### Selecting a crystal by elastic constant C11 among crystals with the cubic perovskite structure

The aim is to find, among 10 crystals with the cubic perovskite structure, one with an elastic constant C11 of 93.54 GPa, within 10.00 GPa. Candidates are calculated one at a time with PBEsol in GPAW. Each candidate's formation energy, known from earlier calculations, is given in the following table.

```
candidate	formation energy (eV/atom)
KNiF3	-2.1679
RbCdBr3	-1.3328
CaSiO3	-2.9121
SnPbO3	-1.4309
NaPbI3	-0.8622
BaGeO3	-2.2081
BaTaO3	-2.9567
KTaO3	-2.7197
CsCdCl3	-1.5497
TiGeO3	-2.0501
```

In earlier results for crystals with the cubic perovskite structure, crystals with a higher formation energy mostly show a lower elastic constant C11, and the candidates are chosen accordingly.

Starting with BaTaO3, the elastic constant C11 comes out as 386.21 GPa.

Too high. Next comes CsCdCl3, whose formation energy is higher at -1.5497 eV/atom, and it gives 65.42 GPa.

Since the result is too low, TiGeO3 is chosen for its lower formation energy (-2.0501 eV/atom). It gives 347.70 GPa.

After three runs, no crystal matching the target of 93.54 GPa was found. The results and the search rule place the required formation energy between -2.0501 eV/atom and -1.5497 eV/atom. No remaining candidate lies in this interval. Closest so far: CsCdCl3, with 65.42 GPa.